The aim is to find the biaxial strain in the (0001) plane at which the density of HfMoN2 (P-3m1) reaches 11.314 g/cm³, within 0.030 g/cm³. This is determined by calculations with PET-OMat-S in UPET 0.3.1. Calculations are available only at the following settings: -1, 0, +1 and +2 %.

Run 1 is made at 0 % and gives 11.372 g/cm³. It is known that stretching a crystal usually lowers its density. As the value was too high, the search moved to +1 %, and the result was 11.239 g/cm³. The search ends without a match. The settings 0 % and +1 % are adjacent, and their results bracket the target of 11.314 g/cm³, yet both fall outside the tolerance. The closest result, 11.372 g/cm³, belongs to 0 %. A straight line between the two results meets the target at approximately +0.4 %.